The workflow varies the strain along [111] under uniaxial stress for BP (zinc blende). It stops when the calculated volume per atom is within 0.020 Å³ of 11.581 Å³. All runs use GFN1-xTB in tblite 0.8.0. The available settings are limited to -4.5, -3, -1.5 and 0 %.

The starting setting is 0 %. The calculated value there is 11.968 Å³. The value so far is too high. Since stretching a crystal usually gives it more volume, the next setting is taken from the side this points to. That setting is -3 %. It gives 11.710 Å³. The linear estimate through the two latest points is -4.5 %. Rounded to an available setting, this is -4.5 %. The calculation there gives 11.585 Å³. This value lies within the tolerance. The search is complete after three runs.